## Tuning the Fermi velocity of NbRu (P4/mmm) through the strain along [110] under uniaxial stress

The aim is to find the strain along [110] under uniaxial stress at which the Fermi velocity of NbRu (P4/mmm) reaches 4.565 ×10⁵ m/s, within 0.010 ×10⁵ m/s. Calculations with PBE in CP2K are used to answer this. The choice is limited to -2.4, -1.2, 0, +1.2 and +2.4 %, because runs were possible only at these settings.

The first run, at 0 %, gives 4.529 ×10⁵ m/s.

Too low so far, and with only one run the direction is not known. A second run at -2.4 % gives 4.626 ×10⁵ m/s.

From a straight line through the last two runs, the target should be reached near -0.9 %. The run at -1.2 %, the nearest available setting, gives 4.571 ×10⁵ m/s.

This is within the tolerance, so the search ended after three runs.